**Finding the pressure that gives HfTaC2 (P4/mmm) a chosen change in volume per atom**

We ask at which pressure the change in volume per atom of HfTaC2 (P4/mmm) reaches -4.76 %, within 0.20 %, and answer with PBE calculations in CP2K 2026.2. Here the calculation accepts only a few settings, namely 5, 10, 15 and 20 GPa.

We start with 20 GPa and obtain -6.04 %. Our first choice is the setting at one end of the range, and the result is too low. Only one side is left to search. We continue with 15 GPa, which gives -4.69 %.

The run at 15 GPa yields -4.69 % and so meets the target of -4.76 %. An interpolation gives about 15.26 GPa as the setting for exactly -4.76 %.